# Search among crystals of three elements for a wanted mean nearest-neighbour distance

The question was which of 11 crystals of three elements would give a mean nearest-neighbour distance of 2.043 Å, with a tolerance of 0.040 Å. Candidates were calculated one after the other with PBEsol in SIESTA 5.4.2. The following table lists the mean atomic mass, already known for each candidate.

```
candidate  structure  mean atomic mass (u)
BaSrO4          C2/m                    48
Ca3SbAs        Pm-3m                    63
Mg5Te4Se         I-4                    71
TaVO5           P2/m                    45
CoNiGe2       Pmc2_1                    66
NaMgF3          Pnma                    21
Sc2ZnPb       P4/mmm                    91
ZrHfSi2       Pmn2_1                    81
Cu3Ag3Sn2      P-6m2                    94
HgPbSe2         P3m1                   141
Al3Ga2N5         R3m                    29
```

Earlier results for crystals of three elements showed that those with a higher mean atomic mass mostly had a larger mean nearest-neighbour distance, and this guided the choice of candidates. HgPbSe2 was taken first, and its mean nearest-neighbour distance came out at 2.737 Å. That was too high, so a crystal with a lower mean atomic mass came next: Sc2ZnPb, whose mean atomic mass was 91 u. It gave 2.950 Å. With Sc2ZnPb, the result moved away from the target although the rule of thumb suggested otherwise, so the mean atomic mass was not the only factor at work. The search continued. With the result too high, we chose NaMgF3, whose mean atomic mass of 21 u was lower. Its calculation gave 2.060 Å. This crystal met the requirement, and no further candidates were checked.